### A computational search of crystals that contain phosphorus for a specified maximum zone-centre phonon frequency without LO shift

Among 10 crystals that contain phosphorus, the aim is a maximum zone-centre phonon frequency without LO shift of 257.93 cm⁻¹ (tolerance 10.00 cm⁻¹). Candidates are calculated one by one using revPBE+D3(BJ) in CP2K. The candidates and their mean nearest-neighbour distance, as obtained in earlier calculations, are:

\begin{tabular}{lrr}
\hline
candidate & structure & mean nearest-neighbour distance (Å) \\
\hline
Al3As2P & P3m1 & 2.3852 \\
Al3As2P & Imm2 & 2.3752 \\
BP & wurtzite & 1.9269 \\
SnPbSbP & R3m & 2.6440 \\
SrHgPBr & Pmm2 & 2.7703 \\
TlPI4 & Cmmm & 2.8830 \\
Al3B2As3P2 & Imm2 & 2.2015 \\
SnPbBiP & R3m & 2.6681 \\
Ag5PS4I2 & Amm2 & 2.3767 \\
SnPbAsP & R3m & 2.5909 \\
\hline
\end{tabular}

Guided by earlier results for crystals that contain phosphorus, in which the maximum zone-centre phonon frequency without LO shift is mostly lower where the mean nearest-neighbour distance is larger, the search proceeds accordingly.

We start with Al3As2P (P3m1), which gives 449.38 cm⁻¹.

The value is too high. Next comes SnPbBiP, with a larger mean nearest-neighbour distance of 2.6681 Å, giving 350.80 cm⁻¹.

This is too high, so a crystal with a larger mean nearest-neighbour distance follows: SrHgPBr, with 2.7703 Å. It gives 319.88 cm⁻¹.

Too high: the next candidate needs a larger mean nearest-neighbour distance. TlPI4, at 2.8830 Å, yields 253.51 cm⁻¹.

No further candidates need to be examined, since this crystal meets the tolerance.